There are 14 candidates, all crystals of space group P3m1. The goal is a band gap of 1.95 eV, with a tolerance of 0.08 eV. Calculations use RPBE in SIESTA, one crystal at a time. Each candidate has a formation energy from earlier calculations. These are listed below.

```
candidate	formation energy (eV/atom)
MgSnN2	-0.1927
MgZnO2	-1.9805
Na3Li3Sb2	-0.4862
HfTiWN3	-1.1211
InCuAg2	0.1134
CsScWMoO8	-2.4758
HgSiCS	0.2621
AlGaInP3	-0.4071
MgGeN2	-0.3131
Mg2ZnCd3Se5S	-0.8395
MgCd3Se2S2	-0.8354
HfTiVN3	-1.5015
Ga2SbP	-0.2176
ZnCd3Se2S2	-0.6843
```

Among crystals of space group P3m1, a higher formation energy mostly goes with a smaller band gap. Earlier results show this. The choice of candidate follows it.

Candidate one is InCuAg2. Result: 0.00 eV. This undershoots. The search turns to HfTiWN3, whose formation energy is lower at -1.1211 eV/atom. The result is 0.00 eV. The result is too low. Next is CsScWMoO8, with a lower formation energy (-2.4758 eV/atom). It gives 3.62 eV. A straight line through the last two results puts the target at a formation energy of about -1.8508 eV/atom. Of the remaining candidates, MgZnO2 comes nearest, at -1.9805 eV/atom. It gives 1.90 eV. This crystal meets the target of 1.95 eV. The search stops.